Target: minimum direct gap of Si3Ge (P-4m2) equal to 1.058 eV (tolerance 0.005 eV). Varied: pressure. Method: G0W0@PBE, ABINIT. Structure relaxation was carried out with PBEsol prior to the calculations reported here. The data set contains runs at 0, 1.5, 3 and 6 GPa and at no other settings.

At 1.5 GPa, the first calculation yields 1.085 eV. Too high. To find the direction, the next run is made at 0 GPa, giving 1.107 eV. The last two runs, joined by a straight line, give an estimate of 3.3 GPa. At 3 GPa, the nearest setting available, the result is 1.061 eV. This value meets the target within the tolerance, and the search is finished after three runs.